Controlling the mean nearest-neighbour distance of Zr2Hf3N5 (R-3m) by biaxial strain in the (0001) plane

The question is at which biaxial strain in the (0001) plane the mean nearest-neighbour distance of Zr2Hf3N5 (R-3m) reaches 2.2285 Å, within 0.0009 Å. Calculations with PBEsol in VASP answer it. Calculations are available only at -2.25, -1.5, -0.75 and 0 %, so the answer must be chosen from these settings.

The first run, at 0 %, gives 2.2406 Å. The value so far is too high. Since stretching a crystal usually moves its atoms apart, the next run uses -0.75 %, which gives 2.2342 Å. A linear estimate from the last two results puts the target at about -1.42 %, so the run is made at -1.5 %, the closest setting available, and gives 2.2280 Å. This meets the target of 2.2285 Å within the tolerance, and no further runs are needed.